## Selecting among crystals that contain palladium a crystal with a prescribed minimum direct gap

Using PBEsol in VASP, the minimum direct gap is calculated for one candidate after another, in order to find which of 10 crystals that contain palladium reaches 0.85 eV within 0.05 eV. The geometries used here come from a relaxation carried out beforehand with PBE. The candidates are listed below together with their known mean atomic mass.

| candidate | structure | mean atomic mass (u) |
|---|---|---|
| Nb2Pd3Te8 | Pbam | 117.4 |
| PdPbF4 | I4/mcm | 64.9 |
| Li2PdO2 | Immm | 30.5 |
| Nb2Pd3S8 | Pbam | 58.6 |
| KPd2O3 | R-3m | 50.0 |
| BaPdF4 | I4/mcm | 53.3 |
| Nb2Pd3Se8 | Pbam | 87.4 |
| PdPBr | P2_12_12_1 | 72.4 |
| Rb4PdPtF12 | R-3m | 48.4 |
| SrPdF4 | I4/mcm | 45.0 |

Among crystals that contain palladium, the minimum direct gap has in earlier results mostly fallen as the mean atomic mass rises, and the search is guided accordingly.

The first candidate is Nb2Pd3Se8, whose minimum direct gap comes out as 0.65 eV. The value is too low. Taking PdPBr next, whose mean atomic mass is 72.4 u and thus lower, gives 0.32 eV. The value for PdPBr departs from the target, contrary to expectation from the mean atomic mass. Other factors evidently play a part. The search proceeds. To raise the result, the search moves to a lower mean atomic mass: SrPdF4, with 45.0 u, gives 1.03 eV. The last two results, joined by a straight line, point to a mean atomic mass of about 51.9 u. The nearest candidate left is BaPdF4 (53.3 u), which gives 1.22 eV. The rule of thumb fails for BaPdF4, whose result moved away from the target. The mean atomic mass is thus not decisive on its own, and further candidates are calculated. To lower the result, the search moves to a higher mean atomic mass: PdPbF4, with 64.9 u, gives 0.88 eV. This crystal is therefore the one sought, and the search ends.